Runs with PBEsol in GPAW were used to locate the pressure at which the density of RhRu (C2) equals 12.758 g/cm³ to within 0.030 g/cm³. The set of possible settings is fixed: 0, 4, 8, 12 and 16 GPa.

At 8 GPa, the first calculation gives 12.891 g/cm³. So far the value is too high. The next setting follows from the fact that pressure raises the density, which points to 0 GPa. Its result is 12.590 g/cm³. From the last two runs, a linear estimate lands at about 4.5 GPa. At 4 GPa, the closest setting available, the result is 12.744 g/cm³. That is within the tolerance, so the search stops here.